The question here is which of 10 crystals that contain phosphorus reaches a density of 2.0 g/cm³, give or take 0.1 g/cm³. We calculated the density one candidate at a time, using PBE in VASP.

Here is the mean atomic mass of each candidate, which is known before the search starts.

```
candidate,structure,mean atomic mass (u)
ZnSnP2,I-42d,61.51
Ge4P,P4/mmm,64.30
GeSn3P,Pm-3m,91.95
ZnP,CsCl type,48.18
Ta3P2,P-3m1,120.96
Al3BP2,P4/mmm,25.62
P3C,C2/m,26.23
Al3BP4,P6/mmm,26.96
YP,zinc blende,59.94
Al3P2,P-6m2,28.58
```

Among crystals that contain phosphorus, earlier results show that a higher density is mostly found where the mean atomic mass is higher. This guided our choice.

We started with GeSn3P, which gives 4.9 g/cm³.

Since this is too high, the next candidate should have a lower mean atomic mass. We chose ZnSnP2 (61.51 u) and got 4.4 g/cm³.

This is too high, so next we tried a crystal with a lower mean atomic mass: Al3BP4, whose mean atomic mass is 26.96 u. It gives 3.1 g/cm³.

This is higher than we want, so we went to Al3BP2, whose mean atomic mass of 25.62 u is lower. We get 1.6 g/cm³.

This is too low, so next we tried a crystal with a higher mean atomic mass: P3C, whose mean atomic mass is 26.23 u. It gives 2.0 g/cm³.

So this is the crystal we were looking for.